## Searching crystals that contain arsenic for a given minimum direct gap

We want to find, among 9 crystals that contain arsenic, a crystal with a minimum direct gap of 6.32 eV, allowing 0.20 eV either way. The minimum direct gap is calculated one candidate after another with GLLB-SC in GPAW. We start from structures that had already been relaxed with r2SCAN+D3(BJ). We begin with the mean atomic mass, already known for each candidate and collected in the table.

```json
[
  {"candidate": "AsCl3 (P2_12_12_1)", "mean atomic mass (u)": 45},
  {"candidate": "AsF5 (P6_3/mmc)", "mean atomic mass (u)": 28},
  {"candidate": "AlBAs2 (Pmm2)", "mean atomic mass (u)": 47},
  {"candidate": "AsSI (Pnma)", "mean atomic mass (u)": 78},
  {"candidate": "AsI3 (R-3)", "mean atomic mass (u)": 114},
  {"candidate": "As2O3 (Fd-3m)", "mean atomic mass (u)": 40},
  {"candidate": "Hg3AsSe3SI (P6_3mc)", "mean atomic mass (u)": 119},
  {"candidate": "SbAsI6 (R3)", "mean atomic mass (u)": 120},
  {"candidate": "AsPO4 (Pnma)", "mean atomic mass (u)": 28}
]
```

Earlier results for crystals that contain arsenic show that mean atomic mass and minimum direct gap mostly move in opposite directions, so that a higher mean atomic mass tends to go with a smaller value of minimum direct gap. We use this to guide the choice among the candidates.

Beginning with AsPO4, we find 7.74 eV. The value lies above the target, so the next candidate should have a higher mean atomic mass. We take AlBAs2, with 47 u, and obtain 1.18 eV. Since the result is too low, we choose As2O3, whose mean atomic mass of 40 u is lower. The calculation gives 6.62 eV. The straight line through the two latest results meets the target at a mean atomic mass of about 40 u. Among the remaining crystals AsCl3, with 45 u, is closest, and its result is 6.25 eV. We have therefore found the crystal we were looking for, after four runs in total.